Calculations with r2SCAN in VASP are used to find the biaxial strain in the (001) plane at which the density of Ti3Au (Pm-3n) matches 8.68 g/cm³, with a tolerance of 0.01 g/cm³. Runs were possible at -0.8, 0, +0.8 and +1.6 % only, and the discussion below is confined to these settings.

A first run is made at 0 %, yielding 8.59 g/cm³. At -0.8 %, the calculation gives 8.68 g/cm³. This setting was selected because the preceding value was too low and because stretching a crystal usually lowers its density. With this result, the target of 8.68 g/cm³ is met within the tolerance, and the search concludes after two runs.